Let's find a crystal among 9 crystals of four elements whose effective hole mass is 0.618 mₑ, within 0.050 mₑ. We run GPAW with PBE+D3(BJ) on one candidate at a time. We start from what earlier calculations tell us about the minimum direct gap of each candidate:

```
candidate    structure  minimum direct gap (eV)
In8Te2Se3S3         Pm                     0.45
CdBiClO2        P2_1/m                     3.06
LuTlPI             R3m                     2.30
ZrHfGe2O8         Pmm2                     1.06
PtSn2SeS5         P3m1                     1.29
ZrTiN2Cl2         P2/m                     1.63
ZrHf3Se4S4          Pm                     0.63
HfPtSe2S2           Pm                     0.72
AlBAsN           P-6m2                     0.59
```

We can use a trend from earlier results: among crystals of four elements, the minimum direct gap and the effective hole mass mostly rise together. So when the effective hole mass should be larger, we pick a candidate whose minimum direct gap is larger.

We begin with CdBiClO2. The calculation gives 2.239 mₑ.

The result exceeds the target. The next choice, HfPtSe2S2, has a smaller minimum direct gap of 0.72 eV and gives 0.727 mₑ.

If we draw a straight line through the last two points, the target sits near a minimum direct gap of 0.55 eV. The nearest remaining candidate is AlBAsN, at 0.59 eV, which gives 0.157 mₑ.

As the result falls short of the target, ZrHf3Se4S4, with a larger minimum direct gap of 0.63 eV, is calculated next and gives 0.719 mₑ.

Let's take stock after four runs. Going by the results so far and the rule we used to steer the search, the crystal we want should have a minimum direct gap between 0.59 eV and 0.63 eV. None of the candidates we haven't tried yet falls in that window, so the search ends here without a match. The closest we got was ZrHf3Se4S4, at 0.719 mₑ.